# Finding a crystal with a given density of states near the Fermi level among crystals of space group P-6m2

Our task is to find a crystal. It should have a density of states near the Fermi level of 0.892 states/eV per atom, within 0.030 states/eV per atom. The candidates are 9 crystals of space group P-6m2, and we calculate them one by one with rSCAN in GPAW 26.7.0. Before these calculations, the structures were relaxed. The method used for that step was rev-vdW-DF2. The mean atomic mass does not need to be calculated. The table below gives it for every candidate.

| candidate | mean atomic mass (u) |
|---|---|
| CdSiO2 | 43.12 |
| ZrReTe2S2 | 99.46 |
| InBPN | 42.65 |
| Ga2SbCl | 74.16 |
| AlBPN | 20.69 |
| GaBPN | 31.38 |
| MoAsBr | 83.59 |
| TaMoTe2S2 | 99.37 |
| ZrWSn2S4 | 80.09 |

For crystals of space group P-6m2, a higher mean atomic mass mostly goes with a higher density of states near the Fermi level. Earlier results show this. It helps us pick the next candidate. The search starts at AlBPN. There the density of states near the Fermi level is 0.466 states/eV per atom. The value lies below the target. The next candidate should have a higher mean atomic mass. Ga2SbCl has 74.16 u, and it gives 0.210 states/eV per atom. With Ga2SbCl, we got further from the target. The rule of thumb did not work here. Other things besides the mean atomic mass matter. The search goes on. Since the result falls short, ZrReTe2S2 is chosen for its higher mean atomic mass of 99.46 u. Result: 0.920 states/eV per atom. That is a match. The crystal meets the target of 0.892 states/eV per atom, and the search ends after three runs.